Runs with EAM in LAMMPS are used to find the biaxial strain in the (001) plane at which the volume per atom of TiAl4Cu (Amm2) equals 16.05 Å³ within 0.01 Å³. Calculations are available only at the following settings: -0.5, 0, +0.5 and +1 %.

Starting at 0 %, the run gives 16.12 Å³. So far the result is too high. It is known that stretching a crystal usually gives it more volume. The search therefore continues with -0.5 % and obtains 16.05 Å³. The result is close enough to the target of 16.05 Å³, and the search stops here.